Task: among 11 crystals that contain indium, find one with a maximum zone-centre phonon frequency without LO shift of 193.60 cm⁻¹ (tolerance 20.00 cm⁻¹). Method: MACE-MPA-0, in MACE 0.3.16, one candidate per run.

The mean atomic mass of each candidate is already known:

```
candidate          mean atomic mass (u)
In3Te4 (Fd-3m)                    122.1
Ga2In2Sb3N (R3m)                   93.5
InFe2Co4Si (R-3m)                  61.3
YIn4N5 (C2/m)                      61.8
YScInN3 (Imm2)                     48.5
Y2InSn5 (I4/mmm)                  110.8
Ga3In5Ir4 (P-43m)                 129.3
In3Ag (P4/mmm)                    113.1
AlGa3In4N8 (Pm)                    50.5
InAg5BiO6 (P312)                   73.8
LiInSi2O6 (Pmm2)                   27.4
```

The choice is guided by earlier results for crystals that contain indium, in which those with a higher mean atomic mass mostly have a lower maximum zone-centre phonon frequency without LO shift.

For LiInSi2O6, the first candidate, the maximum zone-centre phonon frequency without LO shift is 874.99 cm⁻¹. The result exceeds the target. Next: Ga3In5Ir4, whose mean atomic mass is higher (129.3 u). Result: 182.25 cm⁻¹. This meets the target of 193.60 cm⁻¹, so the search ends with this crystal.